At which strain along [001] under uniaxial stress does the transverse strain of Ti2Al5Ag (P2) reach 0.624 %, within 0.060 %? Calculations with PET-OMAD-S in UPET answer this. The available settings are limited to -2, -1, +1 and +2 %.

At +2 %, the first calculation gives -0.604 %. So far the value is too low. It is known that a crystal that is stretched in one direction usually shrinks across it. This points to +1 % as the next setting. The result is -0.301 %.

A linear estimate from the last two runs puts the target at about -2.1 %. The closest setting on offer is -2 %. It gives 0.638 %. This lies within the tolerance. The search ends after three runs.